Selection by longitudinal speed of sound within crystals that contain sulfur

Which of 11 crystals that contain sulfur has a longitudinal speed of sound of 5.309 km/s, to within 0.100 km/s? To answer this, candidates are calculated one after another with PBEsol, using VASP. Earlier calculations give the following values of the volume per atom for the candidates.

```
candidate            volume per atom (Å³)
Sc3PbS4 (Pm-3m)                    19.367
CuInS2 (I-42d)                     20.778
Li3NbTe3S (R3m)                    32.099
BeHg3S4 (P-43m)                    22.056
Li8Se3S (Pm-3m)                    16.895
Hg2SeS (P6_3mc)                    27.250
Mg4Se3S (P-43m)                    25.197
CuBSeS (I2_12_12_1)                15.110
Mg2ZnCdS4 (P3m1)                   22.239
Sc4SN3 (Pm-3m)                     12.675
Li4SeS (P4/mmm)                    16.267
```

For crystals that contain sulfur, a larger volume per atom has mostly been accompanied by a lower longitudinal speed of sound in earlier results. This relation is used to direct the search. The search started from CuBSeS, for which the calculated longitudinal speed of sound is 6.094 km/s. As the value is too high, the search moved to a larger volume per atom, taking Li8Se3S (16.895 Å³). The outcome was 5.308 km/s. This crystal is therefore the one sought, and the search is concluded after two runs.